For Zr2AlRh4Sb (R-3m), the biaxial strain in the (0001) plane is to be found at which the density equals 9.66 g/cm³ to within 0.02 g/cm³. The question is answered by calculations with PBEsol, using the unnamed plane-wave code. No settings other than -2, -1, 0, +1 and +2 % were considered in the calculations.

The search is started at 0 %, where 9.51 g/cm³ is obtained. The next run used -1 %, which gave 9.59 g/cm³. This setting was chosen on the side indicated by physics, since stretching a crystal usually lowers its density and the preceding value was too low. The target is estimated at about -1.9 % by a straight line through the two latest runs. The nearest setting that can be used is -2 %, and it gives 9.66 g/cm³. The target 9.66 g/cm³ is thereby reached within the tolerance, and no further runs were made.